# Search over share of Cd replaced by Hg for a target volume per atom in CdAs2 (I4_122)

The objective was a volume per atom of 27.68 Å³ (tolerance 0.05 Å³) for CdAs2 (I4_122), adjusted through the share of Cd replaced by Hg. Runs were done in UPET with PET-OMat-S. The calculations could be set up at 0, 25, 50, 75 and 100 % and at no other settings.

A first calculation at 50 % returned 27.14 Å³. Too low. A further run at 0 % was made to establish the direction and returned 26.63 Å³. That step was in the wrong direction. A run at 75 % on the opposite side followed and returned 27.42 Å³. A straight-line estimate through the last two results gave roughly 100 %. Rounded to the nearest available setting, 100 %, this yielded 27.71 Å³. This satisfied the target value, 27.68 Å³, within the tolerance. The search was stopped after four runs.